## Data for BaMgC2O6 (R-3c): lattice parameter a against pressure

Calculations with PET-OMAD-S in UPET 0.3.1 were used to determine the pressure at which the lattice parameter a of BaMgC2O6 (R-3c) reaches 4.903 Å, within 0.006 Å. No settings other than 0, 4, 8, 12 and 16 GPa were considered in the calculations.

The search is started at 0 GPa, where 5.017 Å is obtained. The next run used 4 GPa, which gave 4.983 Å. This setting was chosen on the side indicated by physics, since pressure usually shortens the lattice parameters and the preceding value was too high. A straight line through the last two runs reaches the target at about 13.4 GPa. The nearest available setting is 12 GPa, which gives 4.929 Å. The target is estimated at about 15.9 GPa by a straight line through the two latest runs. The nearest setting that can be used is 16 GPa, and it gives 4.907 Å. This value lies within the tolerance, so the search was concluded after four runs.